Using UPET and PET-OMat-S, we look for the biaxial strain in the (0001) plane at which the calculated density of Ti3Al3C5 (P6_3/mmc) equals 4.05 g/cm³, allowing a deviation of 0.01 g/cm³. The calculations in this exercise can only be run at the following settings: -1, 0, +1 and +2 %.

At +2 %, where we start, the calculation gives 3.87 g/cm³. Since the value is too low and stretching a crystal usually lowers its density, there is no need to test settings on the other side. The next run, at 0 %, produces 3.99 g/cm³.

A straight line through the last two runs reaches the target at about -1.0 %. The nearest available setting is -1 %, and it gives 4.05 g/cm³. The result is within the accepted tolerance, so we can stop.